For Rh (fcc) we set out to find the pressure at which its volume per atom reaches 13.4 Å³, within 0.1 Å³, by calculation with GFN1-xTB in tblite 0.8.0. The calculations could only be carried out at 0, 5, 10 and 15 GPa, so the answer has to be read from these settings.

We began at 0 GPa and obtained 14.2 Å³. The value obtained so far was too high, and since pressure lowers the volume per atom, the search moved to 10 GPa, which gave 13.6 Å³. Following a straight line through the previous two results, we expected to meet the target at about 13.3 GPa. The closest available setting, 15 GPa, gave 13.3 Å³. Since this is within the tolerance, the search was complete.